In this example, runs with PET-MAD-S 1.6 in UPET 0.3.1 are made at different settings of strain along [001] under uniaxial stress until the mean nearest-neighbour distance of Al2GaAs3 (I-4m2) lies within 0.0006 Å of 2.4546 Å. Only the settings -1, 0, +1 and +2 % can be computed.

The first run, at +1 %, gives 2.4593 Å.
So far the value is too high. It is known that stretching a crystal usually moves its atoms apart. The search therefore moves to 0 %, with the result 2.4562 Å.
The direction was right, but the value is still short of the target. A run further along, at -1 %, gives 2.4534 Å.
The search ends without a match. Between the neighbouring settings -1 % and 0 % the result passes the target of 2.4546 Å, yet both results lie outside the tolerance. -1 % comes closest, at 2.4534 Å. Linear interpolation puts the target at about -0.6 %.